## Finding the strain along [1-100] under uniaxial stress at which MoTe2 (P6_3/mmc) reaches a set band gap

The task is to find the strain along [1-100] under uniaxial stress at which MoTe2 (P6_3/mmc) has a band gap of 0.77 eV, within 0.01 eV. The runs use r2SCAN+rVV10 in the unnamed code. Runs can be done only at 0, +1.2, +2.4 and +3.6 %.

Starting at 0 %, the result is 0.87 eV.

Result of the first run: too high, at an extreme setting. That leaves the settings on one side only. Next: +2.4 %, which gives 0.80 eV.

The straight line through the last two points meets the target near +3.4 %. Next, then, is +3.6 %, with 0.77 eV.

The search therefore ends here, after three runs, with a result close enough to 0.77 eV.

Listed below, in order of execution, are the runs described so far.

```
strain (%)	band gap (eV)
0	0.87
2.4	0.80
3.6	0.77
```